## Looking through films with (010) faces that contain tin for a given work function

Here 8 films with (010) faces that contain tin are checked one at a time for a work function of 4.46 eV, to within 0.05 eV, using PBEsol in Quantum ESPRESSO 7.5. Here is the mean nearest-neighbour distance of each candidate, from earlier calculations.

```
candidate        crystal structure    film  mean nearest-neighbour distance (Å)
PdSn(010)                     Pnma   7.9 Å                               2.6477
GeSn2Pb3(010)                 Imm2  13.9 Å                               2.7951
Ba2Sn(010)                    Pnma   8.3 Å                               3.3777
Cu2SnS3(010)                    Cc  11.4 Å                               2.2757
Ni2CuSn(010)                  Ama2   9.2 Å                               2.4836
AuPdSn8(010)                  C222   5.8 Å                               2.7525
CuAuSn2(010)                  Imm2   5.2 Å                               2.6358
SrScSi2Sn2(010)               Amm2   4.2 Å                               2.8148
```

Earlier results for films with (010) faces that contain tin show that those with a larger mean nearest-neighbour distance mostly have a smaller work function. We use this to choose the next candidate. Candidate one is Ni2CuSn(010), which gives 4.61 eV. The result is too high. We move to PdSn(010), whose mean nearest-neighbour distance is larger at 2.6477 Å, and get 4.44 eV. That fits the target of 4.46 eV. The crystal is found after two runs.